Search among point defects in crystals that contain mercury for a target change in volume per atom

This section describes how I searched 9 point defects in crystals that contain mercury for a change in volume per atom of −0.6 % (within 0.1 %), computing the change in volume per atom for each candidate in turn with LDA in the unnamed code.

Each candidate's distance to the site's neighbours was already available from earlier calculations. I list them here.

```
candidate      crystal structure                                                              defect  mean distance to neighbours (Å)
Hg2AsI                       R3m                                          Te-doped, cell of 28 atoms                             2.83
Hg8Te2Se3S3                 P3m1                                          Br-doped, cell of 48 atoms                             2.93
HgSe                         R3m  P-doped, −1.2% biaxial strain in the (111) plane, cell of 32 atoms                             2.43
Cs2HgF4                   I4/mmm  O-doped, −1.5% biaxial strain in the (001) plane, cell of 35 atoms                             1.99
Ba2CuHgO4                 P4/mmm                                          Sb-doped, cell of 32 atoms                             1.93
Mg2ZnCd2HgTe6                 C2                                                            16.7% In                             2.84
Be2Cd2HgTe5                  R3m                                          Sb-doped, cell of 30 atoms                             2.67
Hg6TeSe3S2                  P3m1                                          Br-doped, cell of 48 atoms                             2.91
ZnHg2Te3                    Imm2                                          Cd-doped, cell of 30 atoms                             2.77
```

Earlier results for point defects in crystals that contain mercury show that those with a larger distance to the site's neighbours mostly have a larger change in volume per atom. I used this to guide the choice of the next candidate.

1. Starting with Mg2ZnCd2HgTe6 with 16.7% In, I obtain 1.0 %.
2. Because this is too high, I picked P-doped HgSe next, with a smaller distance to the site's neighbours (2.43 Å). The calculation yields −0.9 %.
3. To raise the result, I turned to Sb-doped Be2Cd2HgTe5, which has a larger distance to the site's neighbours of 2.67 Å. Its result is −0.6 %.

With this result, the crystal meets the target value −0.6 %, and no further candidates were needed.